The question here is simple: which pressure gives TlBiS2 (R-3m) a mean nearest-neighbour distance of 2.92 Å, to within 0.01 Å? We answer it step by step with r2SCAN calculations in GPAW 26.7.0. Each calculation has to use one of the settings listed here: 0, 1, 2 and 4 GPa.

The first run, at 4 GPa, gives 2.88 Å. At the moment the value is too low. It helps to recall that pressure usually brings the atoms closer together. Following this, we choose 2 GPa, and the result is 2.90 Å. If we draw a straight line through the last two results, it meets the target at roughly 0.0 GPa. We therefore run at 0 GPa, the closest available setting, and get 2.94 Å. Fitting a straight line to the last two runs puts the target at about 1.0 GPa. Running at the nearest available setting, 1 GPa, we obtain 2.92 Å. This is near enough to 2.92 Å, so we stop after four runs.

For reference, here are all of the runs from this example, in the order we made them.

| pressure (GPa) | mean nearest-neighbour distance (Å) |
|---|---|
| 4 | 2.88 |
| 2 | 2.90 |
| 0 | 2.94 |
| 1 | 2.92 |